**The biaxial strain in the (001) plane at which Co3Ni2IrRu2 (Pmmm) attains a prescribed maximum atomic spin moment**

At which biaxial strain in the (001) plane does Co3Ni2IrRu2 (Pmmm) reach a maximum atomic spin moment of 1.600 μB, within 0.006 μB? This is answered with PBEsol calculations in GPAW 26.7.0. Only the settings -1.5, -0.75, 0, +0.75 and +1.5 % are available for calculation.

The search starts at -1.5 %, which gives 1.499 μB. A value that is too low at the end of the range leaves only one direction open. This was the case for the first run. The next run used -0.75 %. The calculation gave 1.538 μB.

The last two runs, joined by a straight line, point to about +0.44 %. The closest available setting, +0.75 %, gives 1.602 μB. The deviation from 1.600 μB is within the tolerance. In total, the search took three runs.